**Sifting through crystals that contain silver in pursuit of a given density**

Which of 12 crystals that contain silver has a density of 4.9 g/cm³, to within 0.2 g/cm³? To find out, the density is calculated for one candidate at a time with MACE-MPA-0 in MACE 0.3.16. The mean atomic mass of each candidate is already known, and is listed below.

```json
[
  {"candidate": "CuAgH2O2", "structure": "P-4m2", "mean atomic mass (u)": 34.24},
  {"candidate": "LiAgB2S4", "structure": "I-4", "mean atomic mass (u)": 33.08},
  {"candidate": "Cu2AgSn", "structure": "Pmm2", "mean atomic mass (u)": 88.42},
  {"candidate": "AgP3", "structure": "Cu3Au type", "mean atomic mass (u)": 50.20},
  {"candidate": "ZrCrAgS4", "structure": "Imma", "mean atomic mass (u)": 54.19},
  {"candidate": "CoAg2SnS4", "structure": "I-42m", "mean atomic mass (u)": 65.20},
  {"candidate": "Na7AgB4O10", "structure": "P1", "mean atomic mass (u)": 21.46},
  {"candidate": "MnAgPtGe", "structure": "F-43m", "mean atomic mass (u)": 107.63},
  {"candidate": "Al7Ag", "structure": "Pmmm", "mean atomic mass (u)": 37.09},
  {"candidate": "CoAg3", "structure": "Cu3Au type", "mean atomic mass (u)": 95.64},
  {"candidate": "AlAg3", "structure": "Fm-3m", "mean atomic mass (u)": 87.65},
  {"candidate": "InAg2Sb", "structure": "Pmma", "mean atomic mass (u)": 113.08}
]
```

Among crystals that contain silver, a higher mean atomic mass has usually gone hand in hand with a higher density. That pattern steers the search. The first candidate is LiAgB2S4, with a density of 3.5 g/cm³. The result falls short, pointing to a crystal with a higher mean atomic mass. We take ZrCrAgS4, at 54.19 u, and obtain 4.3 g/cm³. A linear estimate from the two latest results places the target at about 70.02 u in mean atomic mass. CoAg2SnS4, at 65.20 u, is the closest remaining candidate, giving 4.8 g/cm³. This is the crystal being sought, so the search ends here.